Choosing the pressure that gives MgPbSeS (Pm) a wanted density

This search concerns MgPbSeS (Pm) and its density. The target is 5.866 g/cm³, with a tolerance of 0.020 g/cm³. The setting to vary is the pressure, and the runs use rev-vdW-DF2 in VASP. We can run calculations at the following settings only: 0, 1, 2 and 4 GPa.

We begin with a run at 2 GPa. This gives 5.996 g/cm³. The current value is too high. From physics, pressure raises the density. The search therefore moves to 0 GPa. This run gives 5.737 g/cm³. Drawing a straight line through the last two results gives about 1.0 GPa for the target. The nearest setting available is 1 GPa. It yields 5.874 g/cm³. That meets the target of 5.866 g/cm³. No further runs are needed.

The table below gives each run in turn. The sequence matches the order of the work.

| pressure (GPa) | density (g/cm³) |
|---|---|
| 2 | 5.996 |
| 0 | 5.737 |
| 1 | 5.874 |